The question is at which strain along [100] under uniaxial stress the transverse strain of CoNi2Ru (Cc) reaches 0.78 %, within 0.08 %. We answer it with SevenNet-l3i5 calculations in SevenNet. Any run has to use one of -2.4, -1.2, +1.2 and +2.4 %. Settings in between are not available.

The first run, at −1.2 %, gives 0.39 %.

We are too low at the moment. We know that a crystal that is stretched in one direction usually shrinks across it. That points to −2.4 %, which gives 0.76 %.

So −2.4 % does it, giving 0.76 %. In total we needed two runs.